### WMo3Te3Se5 (P3m1): finding the right pressure for a target minimum direct gap

What pressure puts the minimum direct gap of WMo3Te3Se5 (P3m1) at 1.522 eV? Within 0.010 eV is good enough. We try settings one by one with HSE06@PBE in GPAW. One thing to know: the crystal structures came from an earlier relaxation with rev-vdW-DF2. We can't pick any setting we like. We can run at 0, 2, 4 and 8 GPa, and only there.

Let's begin at 0 GPa. We get 1.268 eV. The first run used the extreme setting. Its value came out too low. That leaves one direction. We try 2 GPa and get 1.364 eV. Put a straight line through those two points. The target sits at roughly 5.3 GPa. We run 4 GPa, the nearest setting, and get 1.453 eV. We're closer, but not there yet. Keep going, to 8 GPa. That gives 1.524 eV. That is inside the tolerance. We end the search after four runs. For exactly 1.522 eV, interpolation between the runs gives about 7.89 GPa.